We look for the share of W replaced by Cr that brings the mean nearest-neighbour distance of TaWN2 (P-6m2) to 2.1649 Å (tolerance 0.0006 Å), using PET-OMat-S in UPET. Runs are possible only at 0, 25, 50, 75 and 100 %.

The first try uses 75 % and yields 2.1315 Å. The result falls short of the target. With one run the direction is unknown, so the next run uses 25 %, which gives 2.1648 Å. The value falls within the tolerance. No further run is needed.